At what biaxial strain in the (001) plane does the volume per atom of Si4GeSn3 (P2) come to 26.05 Å³, within a tolerance of 0.06 Å³? Calculations with PBE in the unnamed plane-wave code are used to find out. For this question the available runs cover -3, -2, -1 and 0 % only.

The search begins at −3 %, where the result is 25.28 Å³. The value so far is too low, and since stretching a crystal usually gives it more volume, the next setting to try is −2 %, which gives 25.60 Å³. A linear estimate from the last two results puts the target near −0.6 %, so the next run is at −1 %, the closest setting available, and gives 25.91 Å³. The last step went the right way but not far enough, so the next run is at 0 %, further on, and gives 26.22 Å³. Between the neighbouring settings −1 % and 0 % the result passes the target of 26.05 Å³, but neither of them lands within the tolerance. The best available is −1 %, which gives 25.91 Å³, and a straight line drawn between the two results meets the target at about −0.5 %.

The runs described above are listed in the table below in the order in which they were made.

| strain (%) | volume per atom (Å³) |
|---|---|
| −3 | 25.28 |
| −2 | 25.60 |
| −1 | 25.91 |
| 0 | 26.22 |